Co2NiPt (P4/mmm): finding the biaxial strain in the (001) plane that gives a chosen mean nearest-neighbour distance

Which biaxial strain in the (001) plane brings the mean nearest-neighbour distance of Co2NiPt (P4/mmm) to 2.4876 Å, within 0.0030 Å? Calculations with EAM, carried out in LAMMPS, settle this. Runs are possible at -2.4, -1.6, -0.8 and 0 % and at no other setting.

The search starts at 0 %, where the value is 2.5474 Å. The value so far is too high. It is known that stretching a crystal usually moves its atoms apart. The next setting is therefore -0.8 %, on the side this points to. It gives 2.5270 Å. A straight line through the last two runs reaches the target at about -2.35 %. The nearest available setting is -2.4 %, and it gives 2.4863 Å. With this result the target is met within the tolerance. In total the search took three runs.